We ask at which biaxial strain in the (0001) plane the volume per atom of Bi5SbTe7Se2 (P3m1) reaches 34.607 Å³, within 0.020 Å³. We answer this with rVV10 calculations in the unnamed code. Calculations are available only at -0.5, 0, +0.5 and +1 %.

We begin with 0 %, which gives 34.325 Å³. The current result is too low. It is known that stretching a crystal usually gives it more volume. This points to +0.5 %, which yields 34.469 Å³.

We draw a straight line through the last two results. It reaches the target at about +0.98 %. At +1 %, the nearest option, we obtain 34.614 Å³. With this result inside the tolerance, the search stops.